The aim is to find the pressure at which Ir (fcc) has a bulk modulus of 448.06 GPa (tolerance 3.00 GPa). Calculations were run with PBEsol in Quantum ESPRESSO 7.5. The available settings are limited to 0, 4, 8 and 12 GPa.

The search begins at 0 GPa, which yields 386.50 GPa. An undershoot at the very first run, which used the outermost setting, leaves a single direction open. Moving one step in that direction, to 4 GPa, gives 406.61 GPa.

On a straight-line estimate the target falls at about 12.2 GPa, so the next run is at the nearest setting, 12 GPa. It gives 445.97 GPa. The value is accepted, being within the tolerance, and the search ends.